**Candidates among crystals of four elements with a prescribed band gap on the k-point mesh**

Here the aim was a band gap on the k-point mesh of 0.70 eV, within 0.09 eV, among 9 crystals of four elements. Each candidate was calculated in turn at the PBE+U level in VASP. Gaps under 0.1 eV are given as zero. Below, the candidates are listed together with their formation energy, taken from earlier calculations.

| candidate | formation energy (eV/atom) |
|---|---|
| Y2FeSbO7 (Imma) | −2.90 |
| CaV3NiO10 (P-1) | −2.21 |
| GdHo4Al6Ga9 (R-3m) | −0.48 |
| Sr2MnAs2O9 (C2/c) | −2.33 |
| MnZn2Bi2O8 (P2_1/c) | −1.50 |
| VMnTc2O8 (Cmcm) | −2.09 |
| KCrTl2F6 (Fm-3m) | −2.69 |
| Ca4GdSiGe2 (I4/mcm) | −0.55 |
| Rb2KFe3O6 (P-1) | −1.65 |

Guided by earlier results for crystals of four elements, candidates were chosen on the basis that a higher formation energy mostly goes with a smaller band gap on the k-point mesh among them.

We began with MnZn2Bi2O8, whose band gap on the k-point mesh comes out as 0.00 eV. The result falls short of the target. Moving to a lower formation energy, we calculated VMnTc2O8 (−2.09 eV/atom) and obtained 0.00 eV. Being too low, the value calls for a lower formation energy. For KCrTl2F6, with −2.69 eV/atom, the result is 3.75 eV. From the last two results, a straight line meets the target at a formation energy of roughly −2.20 eV/atom. Among those left, CaV3NiO10 is nearest with −2.21 eV/atom, and its result is 0.70 eV. Since its value matches the target of 0.70 eV within the tolerance, this crystal is the one that was looked for.